The search covers 14 crystals of space group I4/mmm for an elastic constant C33 of 70 GPa, within 5 GPa. Each candidate is run separately with PBEsol in the unnamed code.

Earlier calculations already provide the volumes per atom of the candidates, shown here:

| candidate | volume per atom (Å³) |
|---|---|
| Sc2InN3 | 11.648 |
| Nb2Mo | 16.678 |
| Sc2CuO4 | 10.444 |
| AlCuPd2 | 13.403 |
| TaNi2Si2 | 12.587 |
| Al4CuMo | 17.343 |
| AlCuPt2 | 13.621 |
| Ga7In | 18.815 |
| InAu2 | 18.759 |
| NbNi2Si2 | 12.664 |
| Ce2CuO4 | 12.907 |
| Sc2AlN3 | 10.341 |
| Y2CuO4 | 12.071 |
| Al4CoNiRu2 | 12.410 |

Earlier results for crystals of space group I4/mmm show that a larger volume per atom mostly goes with a lower elastic constant C33, which guides the choice.

First up is Al4CuMo, at 285 GPa.

To come down, the next choice is Ga7In, whose volume per atom of 18.815 Å³ is larger. It gives 69 GPa.

This is the crystal that was wanted, and the search ends.